**InAlN2 (P3m1): finding the right biaxial strain in the (0001) plane for a target strain normal to the plane**

We want the strain normal to the plane of InAlN2 (P3m1) at -0.24 %, within 0.05 %, and need the biaxial strain in the (0001) plane that gets us there. Method: revPBE, program: SIESTA 5.4.2. The available settings are limited to -1, -0.5, +0.5 and +1 %, and the answer must be sought among these.

Starting point -1 %, result 0.52 %. The value so far is too high. Since a crystal that is stretched in a plane usually gets thinner across it, the next run uses -0.5 %, which gives 0.26 %. Drawing a straight line through the last two points puts the target near +0.46 %. So next is +0.5 %: -0.26 %. Close enough to -0.24 %, so we're done.

To keep track, the runs just described are listed here in the order they were made.

| strain (%) | normal strain (%) |
|---|---|
| -1 | 0.52 |
| -0.5 | 0.26 |
| 0.5 | -0.26 |